The task was to find the pressure at which the density of LiInO2 (I4_1/amd) reached 5.994 g/cm³, within 0.060 g/cm³. This was determined with PET-MAD-S 1.6 calculations in UPET. Runs were restricted to 0, 5, 10 and 20 GPa.

Run one was done at 0 GPa and gave 5.854 g/cm³.

Because pressure raises the density, and because the value so far was too low, the search continued with 10 GPa. This run gave 6.391 g/cm³.

The target lay between the results at 0 GPa and 10 GPa, so 5 GPa was run next. It gave 6.156 g/cm³.

The search was closed with no setting inside the tolerance. Results for 0 GPa and 5 GPa, which were neighbours in the available set, lay on either side of 5.994 g/cm³. 0 GPa gave the closer value, 5.854 g/cm³. A straight-line fit between them reached the target at approximately 2.3 GPa.

All runs from the steps above were collected in the table below, earliest first.

| pressure (GPa) | density (g/cm³) |
|---|---|
| 0 | 5.854 |
| 10 | 6.391 |
| 5 | 6.156 |